The share of Ge replaced by C at which the volume per atom of Ge5Sn3 (P-43m) reaches 12.56 Å³, within 0.70 Å³, was determined by calculations with PBEsol in VASP. The answer has to be looked for among 0, 20, 60, 80 and 100 %, since runs are possible at these settings only.

At 0 %, the first run gave 27.10 Å³. Since the first run already used an extreme setting and its value came out too high, the search could only continue in one direction. The next run was made at 60 %, which gave 17.51 Å³. A linear estimate from the last two runs puts the target at about 91 %, so the nearest setting available, 100 %, was used next. It gave 12.79 Å³. This agrees with the target of 12.56 Å³ within the tolerance. In total, three runs were made.